Using r2SCAN+D4 in the unnamed code, candidates from 12 crystals that contain calcium are calculated one after another to find a refractive index of 1.980, within 0.030. From earlier calculations, the band gaps of the candidates are as follows.

```
candidate  structure  band gap (eV)
Ca2CdO3        P-3m1            3.1
SrCa3O4        Pm-3m            3.9
SrCaO2        P4/mmm            3.9
Ca3N2           R-3c            1.2
CaF2        fluorite            8.1
CaBr2           Pnnm            5.1
Ca2MgO3        P-3m1            4.6
CaMg5N4           C2            1.7
SrCa2O3         Immm            3.4
CaCl2           Pnnm            6.1
CaI2            Pnnm            3.9
Ca2SiO4       I4/mmm            4.9
```

Earlier results for crystals that contain calcium show that those with a larger band gap mostly have a lower refractive index, and this guides the choice.

First in line is SrCaO2, whose refractive index is 1.880. The value lies below the target, so the search turns to a smaller band gap and takes Ca2CdO3, at 3.1 eV. This gives 1.997. Here the search stops, since this crystal meets the target within the tolerance.